### Identifying a crystal with a target band gap among crystals that contain tin

The task was to identify which of 12 crystals that contain tin has a band gap of 3.1 eV within 0.1 eV. The band gap was computed successively for individual candidates with PBEsol in Quantum ESPRESSO.

Earlier calculations provide the mean nearest-neighbour distance for all candidates, as summarised below.

```
candidate   structure  mean nearest-neighbour distance (Å)
MgGe2SnN4          Cm                                1.910
Ge3Sn3N8         R-3m                                1.977
SnSb        rock salt                                3.042
MgSnN2           R-3m                                2.226
Mg4SiSnO8       F-43m                                1.872
NiAu2Sn       Heusler                                2.776
HfTiSn2O6      P4/mmm                                2.123
FeSn            P2_13                                2.581
SnO2               P1                                1.947
SnSiO4           P6_3                                1.673
Nb8Ni2SiSn       P422                                2.551
SnSiO4         P4_122                                1.709
```

The choice of candidates was guided by earlier results for crystals that contain tin, in which a larger mean nearest-neighbour distance mostly goes with a smaller band gap. The first candidate, MgSnN2, gives a band gap of 1.9 eV. To raise the result, we selected a crystal with a smaller mean nearest-neighbour distance: Mg4SiSnO8, at 1.872 Å. Its calculation yields 3.1 eV. This crystal thus satisfies the target of 3.1 eV within the tolerance and is the one sought.